**In2AsN (Pmc2_1): the share of In replaced by Ga needed for a wanted lattice parameter b**

The aim is to find the share of In replaced by Ga at which In2AsN (Pmc2_1) has a lattice parameter b of 6.324 Å, to within 0.030 Å. I use PET-OMat-S in UPET. I can run calculations only at the following settings: 0, 25, 50, 75 and 100 %.

Run one, at 0 %: 6.914 Å.

My first run used the setting at one end of the range, and its result came out too high. That leaves only settings on one side, so I ran 25 % next, which gives 6.774 Å.

The value moved the right way but stopped short, so I try 50 %, further along. It gives 6.725 Å.

The last step went the right way but not far enough, so I go on to 75 %. It gives 6.513 Å.

Drawing a straight line through the last two results puts the target near 97 %. At 100 %, the nearest setting, I obtain 6.335 Å.

That is within the tolerance, so the search ends here.